The search runs over 11 crystals that contain aluminium. The target estimated Vickers hardness is 5.5 GPa, within 0.1 GPa. One candidate at a time gets a MACE-MPA-0 calculation in MACE 0.3.16.

The table below lists the formation energy for each candidate. These values come from earlier calculations.

```
candidate,structure,formation energy (eV/atom)
AlIn2As2P,Cm,-0.335
Al2In4PN5,P3m1,-0.286
Al2GaIn3Sb3As3,Pmm2,-0.208
Al2GaInSb4,Pmm2,-0.152
AlGa2In2As5,Cm,-0.318
AlGaInSb3,Cm,-0.144
Al2In6SbAs7,Amm2,-0.264
Al4PN3,P-43m,-0.981
Al6Sb5As,Cm,-0.204
Al3In2SbAs4,Cm,-0.311
AlGa2In3As6,Cm,-0.298
```

For crystals that contain aluminium, a higher formation energy mostly goes with a lower estimated Vickers hardness. That is what earlier results show. So it guides which candidate we pick.

The search begins with AlGa2In3As6. Its estimated Vickers hardness is 3.7 GPa. Below target. We go to AlIn2As2P, with its lower formation energy of -0.335 eV/atom, and get 4.1 GPa. The result is too low, so the next formation energy should be lower. Al4PN3 has -0.981 eV/atom. It gives 10.7 GPa. Start with the rule that guided the search. Combined with our results, it says the formation energy should lie between -0.981 eV/atom and -0.335 eV/atom. Then compare that with the candidates still untried. There is no overlap. The nearest we came was 4.1 GPa, for AlIn2As2P. So we stop here without finding the crystal we wanted.